Screening crystals that contain yttrium by formation energy

Which of the 16 crystals that contain yttrium reaches a formation energy of −1.0239 eV/atom, within 0.1000 eV/atom, follows from calculations with PBEsol in CP2K 2026.2, run for one candidate at a time. Earlier calculations provide the volume per atom of every candidate. The table shows these values.

\begin{tabular}{lrr}
\hline
candidate & structure & volume per atom (Å³) \\
\hline
Y4P3S & Pm-3m & 21.7 \\
YScNb2O8 & I-4 & 11.5 \\
Y2TaNbO8 & P2 & 12.1 \\
YGe & Cmcm & 22.5 \\
YPtP & half-Heusler & 20.2 \\
LuYO3 & P3m1 & 12.9 \\
YNb & R-3m & 22.6 \\
YSc2InN4 & P2/m & 12.4 \\
LaYCl6 & P-6 & 24.5 \\
YTaO4 & P2\_1 & 11.6 \\
SrYGaO4 & I4mm & 12.6 \\
YNbPb2O6 & P4/mmm & 14.7 \\
La2LuYO6 & Pm & 14.5 \\
Y2Si2O7 & C2/m & 13.0 \\
Y2TaNbO8 & P1 & 11.8 \\
LaYGa2O6 & P4/mmm & 11.4 \\
\hline
\end{tabular}

The search relies on a trend from earlier results for crystals that contain yttrium: where the volume per atom is larger, the formation energy is mostly higher as well. The first candidate is YNb. Its formation energy is 0.4815 eV/atom. Too high. A candidate with a smaller volume per atom follows, namely YNbPb2O6 at 14.7 Å³, and yields −2.1753 eV/atom. Since the value lies below the target, the search picks YPtP, whose volume per atom of 20.2 Å³ is larger. It gives −1.1077 eV/atom. This matches the target of −1.0239 eV/atom, and the search ends after three runs.